Which strain along [010] under uniaxial stress gives WMoO6 (Amm2) a minimum optical phonon frequency of 42.78 cm⁻¹, within 10.00 cm⁻¹? Calculations with PBE in VASP 6.6.1 will tell us. Our options for the calculation are -1.5, 0, +1.5 and +3 %. Any answer has to be one of these.

Starting with +1.5 %, the result is 84.82 cm⁻¹.

That's too high, and from one run we can't tell which way to move, so the next run is at +3 %. It gives 85.78 cm⁻¹.

Since that was the wrong way, the next setting is -1.5 %, on the other side, with 15.87 cm⁻¹.

If the change were linear, the target would be at about +0.2 %. Nearest to that is 0 %, and the run there gives 81.56 cm⁻¹.

Between -1.5 % and 0 % the result crosses 42.78 cm⁻¹, but those are neighbouring settings and neither lands within the tolerance. We stop here. The best we have is -1.5 %, giving 15.87 cm⁻¹, and a linear estimate puts the crossing at about -0.9 %.